## Search among crystals of four elements for a target Debye temperature

Candidates are taken from 8 crystals of four elements and calculated one by one with the unnamed code at the HSEsol level, until one has a Debye temperature within 5.00 K of 620.71 K.

The volume per atom of each candidate is known from earlier calculations:

| candidate | structure | volume per atom (Å³) |
|---|---|---|
| LiAl2AgS4 | I-4 | 20.0 |
| MgZnGe2As4 | I-4 | 23.1 |
| LiAl2AgSe4 | I-4 | 23.3 |
| HfZn3Al2Ga | C2/m | 17.7 |
| ZnGaCuS3 | Cm | 18.7 |
| Ga2Cu2SeS3 | C2 | 19.0 |
| LiAl2AgTe4 | I-4 | 29.4 |
| Sr2ScRuO6 | Fm-3m | 12.3 |

Earlier results for crystals of four elements show that those with a larger volume per atom mostly have a lower Debye temperature. This guides the choice of candidates.

HfZn3Al2Ga is calculated first. Result: 372.94 K. Since the value is below the target, Sr2ScRuO6 is chosen for its smaller volume per atom (12.3 Å³). Result: 617.75 K. Search complete: this crystal meets 620.71 K.